### Tuning the minimum direct gap of ZnO (rock salt) by varying the shear strain between [110] and [001]

For ZnO (rock salt), a minimum direct gap of 3.220 eV is wanted, with a tolerance of 0.009 eV. The shear strain between [110] and [001] is changed from run to run, and the minimum direct gap is calculated each time with HSE06@PBE in GPAW. A different method, PBE, had been used to relax the crystal structures before these calculations were made. It should be kept in mind that runs are possible at 0, +1.5, +3 and +4.5 % and at no other settings.

A value of 3.394 eV is found in the first run, which is made at 0 %. A value that is too high was found at the first setting, which lies at the edge of the available range. All remaining candidates are on one side of it. +3 % is therefore chosen, and the result is 3.276 eV.

A straight line through the last two runs reaches the target at about +4.4 %. The nearest setting available is +4.5 %, where 3.215 eV is obtained. The difference from the target, 3.220 eV, is now within the tolerance, so the search can be ended.